At which pressure does the lattice parameter b of Ga6Se7 (P2_1/m) come to 3.7635 Å, within 0.0060 Å? This was determined from PBEsol calculations performed in GPAW. Runs are available at 0, 2, 4 and 8 GPa and at no other settings.

At 0 GPa, the initial run gave a value of 3.8254 Å. It is known that pressure usually shortens the lattice parameters. With the current value too high, the search moved to 2 GPa, where the result was 3.7970 Å. A linear estimate based on the last two runs places the target near 4.4 GPa. We therefore calculated at 4 GPa, the closest available setting, and obtained 3.7641 Å. The result is within the tolerance, and no further runs were needed. In total the search took three runs.

For reference, the runs described above are summarised below in chronological order.

| pressure (GPa) | b (Å) |
|---|---|
| 0 | 3.8254 |
| 2 | 3.7970 |
| 4 | 3.7641 |